The task is to find which of 14 crystals that contain vanadium has a formation energy of -0.562 eV/atom, within 0.080 eV/atom. We shall calculate the formation energy with LDA in VASP, taking one candidate after another. Before we begin, it helps to look at the mean nearest-neighbour distance of each candidate, known from earlier calculations.

```json
[
  {"candidate": "BaVZnO4", "structure": "I4mm", "mean nearest-neighbour distance (Å)": 2.003},
  {"candidate": "ScVSi2", "structure": "Pmn2_1", "mean nearest-neighbour distance (Å)": 2.454},
  {"candidate": "TiVIrMo", "structure": "F-43m", "mean nearest-neighbour distance (Å)": 2.624},
  {"candidate": "V2CO", "structure": "R-3m", "mean nearest-neighbour distance (Å)": 2.018},
  {"candidate": "V4MoSi3", "structure": "I4/mcm", "mean nearest-neighbour distance (Å)": 2.414},
  {"candidate": "Li2TaVO6", "structure": "C2/m", "mean nearest-neighbour distance (Å)": 1.898},
  {"candidate": "Ti2VCu3", "structure": "P3m1", "mean nearest-neighbour distance (Å)": 2.555},
  {"candidate": "TaVSiC", "structure": "R3m", "mean nearest-neighbour distance (Å)": 2.194},
  {"candidate": "VRe", "structure": "CsCl type", "mean nearest-neighbour distance (Å)": 2.590},
  {"candidate": "Ti4V2CN", "structure": "P-3m1", "mean nearest-neighbour distance (Å)": 2.233},
  {"candidate": "Ti2NbVCr2N6", "structure": "P3m1", "mean nearest-neighbour distance (Å)": 2.052},
  {"candidate": "VMo3N2", "structure": "C2/m", "mean nearest-neighbour distance (Å)": 2.024},
  {"candidate": "RbVFeO6", "structure": "Imma", "mean nearest-neighbour distance (Å)": 1.929},
  {"candidate": "VMoSi2", "structure": "Pmmm", "mean nearest-neighbour distance (Å)": 2.486}
]
```

We can use earlier results for crystals that contain vanadium here: those with a larger mean nearest-neighbour distance mostly have a higher formation energy, so this guides the choice.

We start with Ti2VCu3, whose formation energy comes out as 0.117 eV/atom. That is too high, so we pick a crystal with a smaller mean nearest-neighbour distance: V4MoSi3, whose mean nearest-neighbour distance is 2.414 Å. It gives -0.564 eV/atom. That is close enough to the target of -0.562 eV/atom, so the search ends with this crystal.